## Picking one of the crystals that contain zirconium by its mean nearest-neighbour distance

The task is to find which of 8 crystals that contain zirconium reaches a mean nearest-neighbour distance of 2.68 Å ±0.03 Å. Candidates are run one by one with PET-OMAD-S in UPET.

For all candidates the mean atomic mass is known already:

| candidate | mean atomic mass (u) |
|---|---|
| ZrMoN2 (P4/mmm) | 54 |
| ZrNb3C4 (R-3m) | 52 |
| Zr5Be (R32) | 78 |
| ZrCd2 (I4/mmm) | 105 |
| ZrPd2PtGe2 (P2/m) | 107 |
| Zr2N (rutile) | 65 |
| ZrNbRu2Si2 (Pm) | 74 |
| ZrHfSe4 (R-3m) | 98 |

For crystals that contain zirconium, previous calculations show mean atomic mass and mean nearest-neighbour distance mostly rising together: a higher mean atomic mass, a larger mean nearest-neighbour distance. The choice follows from that.

First up: Zr2N, giving 2.24 Å. As the value fell short of the target, ZrHfSe4, whose mean atomic mass is higher at 98 u, was calculated next and gave 2.67 Å. So this one matches 2.68 Å, and the search ends here.